Target: a volume per atom of 28.334 Å³ ± 0.030 Å³ for ZnTe (zinc blende), by adjusting the biaxial strain in the (001) plane. Calculations: PBEsol, VASP. Only the settings 0, +0.8, +1.6 and +2.4 % are available for runs.

We start at +2.4 % and obtain 28.491 Å³.

The current result is too high, and stretching a crystal usually gives it more volume. The search therefore moves to +0.8 % and obtains 28.130 Å³.

From a linear estimate the target lies at about +1.70 %. Running at the nearest setting, +1.6 %, yields 28.315 Å³.

This is within the tolerance, so the search ends.